Which of 13 crystals of three elements reaches a formation energy of −2.863 eV/atom, within 0.100 eV/atom? Candidates are calculated one after another with SevenNet-0 in SevenNet.

Earlier calculations give the mean nearest-neighbour distance for each candidate:

```
candidate  structure  mean nearest-neighbour distance (Å)
KNbS3            R3m                                2.514
ScTaO4          C2/m                                1.951
InHF2         P4/mmm                                2.027
VWN2            Imm2                                2.102
GdMgGa         P-62m                                2.936
Nb2CdSe6    P4_2/mnm                                2.574
Ti3AlO6           R3                                1.954
MnCoAs2       Pmn2_1                                2.347
Ta3Nb2C5        C2/m                                2.233
CaMgO2          Imma                                2.250
LaTiO3          P3m1                                2.169
NiPtSi         I-4m2                                2.403
Mn3Ni2Pt3       P4mm                                2.536
```

Among crystals of three elements, a larger mean nearest-neighbour distance has mostly gone with a higher formation energy in earlier results. The search uses this to choose candidates. The first candidate is Ta3Nb2C5, with a formation energy of −0.602 eV/atom. The value is too high. ScTaO4, whose mean nearest-neighbour distance is smaller at 1.951 Å, gives −3.233 eV/atom. Estimating linearly, the target corresponds to a mean nearest-neighbour distance of about 1.991 Å. InHF2, at 2.027 Å, is run next and gives −1.479 eV/atom. A straight line through the last two results puts the target at a mean nearest-neighbour distance of about 1.967 Å. Closest among those left is Ti3AlO6 (1.954 Å), which gives −2.916 eV/atom. The target is met within the tolerance, and this crystal ends the search.